**Dependence of the effective electron mass of LaCuS2 (P2_1/c) on pressure**

For LaCuS2 (P2_1/c), the pressure is varied until the effective electron mass is within 0.004 mₑ of 0.458 mₑ. All runs use PBEsol in Quantum ESPRESSO. No runs are provided outside the set 0, 4, 8 and 16 GPa.

A first calculation at 16 GPa gives 0.367 mₑ. The search started at an end of the setting range. That run gave a value below the target, so the remaining candidates all lie on one side of it. 4 GPa is next and gives 0.447 mₑ. The previous step was too small. Going further, to 0 GPa, gives 0.456 mₑ. The result matches 0.458 mₑ within the tolerance. The search ends after three runs.

The runs described above are listed below in the order in which they were made.

```
pressure (GPa),electron mass (mₑ)
16,0.367
4,0.447
0,0.456
```